## Which strain along [111] under uniaxial stress gives AlRu (CsCl type) the Fermi velocity I want

At which strain along [111] under uniaxial stress does the Fermi velocity of AlRu (CsCl type) reach 5.45 ×10⁵ m/s, within 0.01 ×10⁵ m/s? I answered this with PBEsol calculations in FLEUR. Before these calculations, the structures had been relaxed with PBE. The only settings available for runs are -1, 0, +1 and +2 %.

First run: 0 %, result 5.49 ×10⁵ m/s.
Since the result is too high and I could not yet tell which way to move, I tried -1 %: 5.52 ×10⁵ m/s.
Drawing a straight line through the last two results puts the target near +1.3 %. So next is +1 %, giving 5.45 ×10⁵ m/s.
The target of 5.45 ×10⁵ m/s is met within the tolerance, and the search stops.